Screening crystals of four elements for a target maximum zone-centre phonon frequency without LO shift

The target was a maximum zone-centre phonon frequency without LO shift of 440 cm⁻¹, within 20 cm⁻¹, and the candidates were 9 crystals of four elements. I calculated them one at a time with PET-MAD-S 1.6 in UPET.

Values of mean nearest-neighbour distance for all candidates were available from earlier calculations, as follows:

```
candidate          mean nearest-neighbour distance (Å)
Hf3Nb3CN5 (P2/m)                                2.2125
Cu2HgSiTe4 (I-4)                                2.6020
Hg6TeSe2S3 (P3m1)                               2.6163
In5Sb3PN (R3m)                                  2.5500
CaZn2SbP (P3m1)                                 2.6206
TiNbV2Si4 (Pmm2)                                2.5333
Y4Al4SiGe3 (Amm2)                               2.7657
AlGa2P2N (Cm)                                   2.0833
HfCu2WO6 (R-3)                                  1.9587
```

I relied on a trend seen in earlier results for crystals of four elements: a larger mean nearest-neighbour distance mostly came with a lower maximum zone-centre phonon frequency without LO shift.

My first pick was Hg6TeSe2S3, with a result of 263 cm⁻¹. The result was below the target, so the next candidate needed a smaller mean nearest-neighbour distance. I chose Hf3Nb3CN5 (2.2125 Å), which gave 646 cm⁻¹. Since the value was too high, I went for TiNbV2Si4, with a larger mean nearest-neighbour distance of 2.5333 Å. It came out at 436 cm⁻¹. TiNbV2Si4 met the target with 436 cm⁻¹, after three runs.